The question is which biaxial strain in the (0001) plane brings the mean nearest-neighbour distance of Zr3Si3N8 (P-6) to 1.827 Å, within 0.001 Å. Calculations with PET-MAD-S 1.6 in UPET 0.3.1 answer it. Runs are possible only at -1.6, -0.8, 0, +0.8 and +1.6 %.

Run one is at 0 %. It gives 1.831 Å. The value so far is too high. It is known that stretching a crystal usually moves its atoms apart. This points to -0.8 %. The run there gave 1.827 Å. This meets the target of 1.827 Å within the tolerance. The search stops after two runs.